Sought is the one among 11 crystals of 5 elements whose minimum optical phonon frequency equals 11.37 cm⁻¹ within 2.00 cm⁻¹. Each candidate is calculated in turn with PET-OMat-S using UPET.

The table below lists the bulk modulus of each candidate, taken from earlier calculations.

```json
[
  {"candidate": "CdCuAgSiSe4", "structure": "I-4", "bulk modulus (GPa)": 54},
  {"candidate": "BaSrMgReO6", "structure": "F-43m", "bulk modulus (GPa)": 128},
  {"candidate": "HfTaNbVO8", "structure": "Cmm2", "bulk modulus (GPa)": 196},
  {"candidate": "GaCuHg2Se3S", "structure": "Cm", "bulk modulus (GPa)": 51},
  {"candidate": "CoNiPdWSi8", "structure": "R3m", "bulk modulus (GPa)": 149},
  {"candidate": "Mg2Cd2TeSeS2", "structure": "Amm2", "bulk modulus (GPa)": 45},
  {"candidate": "Hf4TiSi2GeO16", "structure": "P-4m2", "bulk modulus (GPa)": 208},
  {"candidate": "Mg2Hg6Te6SeS", "structure": "R3m", "bulk modulus (GPa)": 34},
  {"candidate": "Nb3Ir3Si2GeSn", "structure": "Pm", "bulk modulus (GPa)": 171},
  {"candidate": "Hf2TaNbCN3", "structure": "P4mm", "bulk modulus (GPa)": 267},
  {"candidate": "AlIn4AuAs5P", "structure": "Cm", "bulk modulus (GPa)": 55}
]
```

In earlier results for crystals of 5 elements, those with a higher bulk modulus were mostly the ones with a higher minimum optical phonon frequency. This is used to pick the next candidate.

The first candidate is Hf4TiSi2GeO16, with a minimum optical phonon frequency of 74.71 cm⁻¹.

This is too high, so a crystal with a lower bulk modulus comes next: Mg2Hg6Te6SeS, whose bulk modulus is 34 GPa. It gives 12.40 cm⁻¹.

That is close enough to 11.37 cm⁻¹, so the search stops after two runs.